Search among crystals of space group Cm for a prescribed minimum direct gap

From a set of 12 crystals of space group Cm, a crystal with a minimum direct gap of 2.89 eV, within 0.10 eV, is to be found by successive TPSS calculations with VASP 6.6.1. Prior to these calculations, all structures were relaxed with PBEsol.

The candidates are listed below together with their known mean atomic masses.

| candidate | mean atomic mass (u) |
|---|---|
| AlGa3O6 | 33.21 |
| MgAl4GeN6 | 24.08 |
| AlGa2InO6 | 37.72 |
| MgAl4SnN6 | 27.92 |
| Ge4SnTe5 | 104.72 |
| Mg2Zn2SiGeO8 | 29.15 |
| Mg2SiGeO6 | 24.53 |
| AlGaO3 | 28.94 |
| AlGa2InSe6 | 75.51 |
| LaP3O8 | 29.99 |
| GaAlAs2 | 61.64 |
| ZrTi2Pb3O9 | 63.50 |

Candidates are selected on the basis that, for crystals of space group Cm, earlier results mostly link a higher mean atomic mass with a smaller minimum direct gap. For AlGa2InO6, chosen as the starting candidate, the minimum direct gap is found to be 2.10 eV. As the result is too low, MgAl4GeN6 is calculated next, its mean atomic mass of 24.08 u being lower. It yields 3.28 eV. The target is estimated at a mean atomic mass of about 28.59 u by a straight line through the last two points, and AlGaO3, with 28.94 u, is the closest remaining choice. It gives 3.48 eV. Contrary to expectation, the result for AlGaO3 departs further from the target. The mean atomic mass thus provides only a partial guide, and the search goes on. As the result is too high, AlGa3O6 is calculated next, its mean atomic mass of 33.21 u being higher. It yields 2.85 eV. This crystal is therefore the one sought, and the search was ended after four runs.